Among 11 crystals of space group P-3m1 that contain tantalum, I look for one with a formation energy of 0.25 eV/atom, within 0.06 eV/atom, calculating one candidate at a time with r2SCAN in the unnamed plane-wave code.

The mean nearest-neighbour distance of each candidate is known from earlier calculations and appears in the table below.

```
candidate  mean nearest-neighbour distance (Å)
ZrTaN2                                    2.24
TiTaN2                                    2.17
HfTaN2                                    2.25
Ta2Nb4C3                                  2.19
ZrTa                                      3.00
TiTa5C6                                   2.22
HfTa                                      3.03
Ta4W5                                     2.74
TiTaAlC                                   2.32
TaWC2                                     2.23
TaMo2                                     2.75
```

I let earlier results for crystals of space group P-3m1 that contain tantalum guide the choice. In those, the formation energy is mostly higher where the mean nearest-neighbour distance is larger. I start with ZrTaN2, which gives -1.26 eV/atom. Since the result lies below the target, I pick HfTa, whose mean nearest-neighbour distance is larger at 3.03 Å. It gives 0.27 eV/atom. That is within the tolerance, so this is the crystal the search was for.